At what pressure does the lattice parameter a of AlGaSbAs (P3m1) reach 4.1475 Å, within 0.0020 Å? To be settled by PBEsol calculations in VASP. Possible settings for the runs: 0, 0.5, 1 and 1.5 GPa only.

Began at 0 GPa and got 4.1582 Å. The result is too high, and pressure usually shortens the lattice parameters. Moved to 0.5 GPa accordingly, which gives 4.1469 Å. Inside the tolerance, so search finished. Total: two runs.